The aim of this search is to identify, among 13 films with (10-10) faces, one whose density of states near the Fermi level equals 2.10 states/eV per atom to within 0.07 states/eV per atom. Each candidate was calculated individually with Quantum ESPRESSO 7.5 at the PBEsol level. For reference, the values of mean nearest-neighbour distance obtained in earlier calculations are summarised below for all candidates.

```
candidate        crystal structure                     film  mean nearest-neighbour distance (Å)
Pd(10-10)                      hcp                   11.8 Å                                 2.69
LiC6(10-10)                 P6/mmm                   14.9 Å                                 1.52
Ti2Ga(10-10)              P6_3/mmc                    3.9 Å                                 2.58
CuAuSn2(10-10)               P-3m1                    3.7 Å                                 2.61
Pd3Te4S2(10-10)                  –   10 Å, S at the surface                                 2.55
CrPdSbP(10-10)                   –    7 Å, P at the surface                                 2.49
InNi(10-10)                 P6/mmm                   16.5 Å                                 2.56
MoN(10-10)               NiAs type                   10.0 Å                                 2.11
NiPd(10-10)                   R-3m                    5.4 Å                                 2.48
TiMoN2(10-10)                P-3m1                    7.4 Å                                 2.07
La(10-10)                        –  10 Å, La at the surface                                 3.56
ZrN(10-10)               NiAs type                    8.2 Å                                 2.23
TiNbC2(10-10)                 R-3m                    5.4 Å                                 2.01
```

The choice of the next candidate draws on earlier results for films with (10-10) faces, in which a larger mean nearest-neighbour distance was mostly accompanied by a higher density of states near the Fermi level.

The first calculation, for TiMoN2(10-10), yields a density of states near the Fermi level of 0.56 states/eV per atom. Being below the target, this result points to a larger mean nearest-neighbour distance. Pd(10-10), with 2.69 Å, was therefore calculated next and gives 2.08 states/eV per atom. This crystal is therefore the one sought, and the search ends here.